This workflow searches 14 crystals that contain oxygen for one whose volume per atom equals 12.57 Å³ to within 0.10 Å³, calculating candidates one after another with SevenNet-0 in SevenNet. Already known for every candidate, the mean atomic mass is given in the following table.

```
candidate   structure  mean atomic mass (u)
TaRuO4           Cmmm                    58
Hf2SnPbO6        Amm2                    78
Ba2LiRuO6       Fm-3m                    48
LiPd2BiO4      P4/nmm                    62
LaGaO3         I4/mcm                    51
ZrHfTi2O8        Imm2                    41
Ca2RuSnO6        I4/m                    40
BaTi2PbO6        Amm2                    54
ZrTiSiSnO8      I-4m2                    34
MgZn2O3          Imm2                    34
CuPb2TeO6        I4/m                    70
Sr2CoNiO5      P4/mmm                    41
Ba2CaZr3O9      P-3m1                    49
ZnCO3            R-3c                    25
```

Among crystals that contain oxygen, earlier results show that those with a higher mean atomic mass mostly have a larger volume per atom. This guides the choice of the next candidate. Beginning with ZnCO3, the workflow obtains a volume per atom of 9.80 Å³. With the last result too low, BaTi2PbO6 is chosen next for its higher mean atomic mass of 54 u. Its calculation gives 13.30 Å³. A straight line through the last two results puts the target at a mean atomic mass of about 48 u. Of the remaining candidates, Ba2LiRuO6 comes closest with 48 u, and it gives 13.57 Å³. The result for Ba2LiRuO6 moved away from the target, against the rule of thumb, which shows that mean atomic mass is not all that matters. The search continues. Since the result lies above the target, a crystal with a lower mean atomic mass is taken next: Ca2RuSnO6, at 40 u, which gives 12.52 Å³. With this value the crystal meets the requirement, and no further candidates need to be calculated.